This section describes a search for the biaxial strain in the (0001) plane that brings the density of Cr3FeSi4 (R3) to 5.352 g/cm³, within a tolerance of 0.010 g/cm³. All runs used MACE-MPA-0 in MACE. Only the settings 0, +1.2, +2.4 and +3.6 % are accessible in these calculations.

The search begins at 0 %, with a result of 5.511 g/cm³.

Our value is too high. We know that stretching a crystal usually lowers its density, so the next setting to try is +2.4 %, and it yields 5.357 g/cm³. This is within the tolerance, so the search is complete.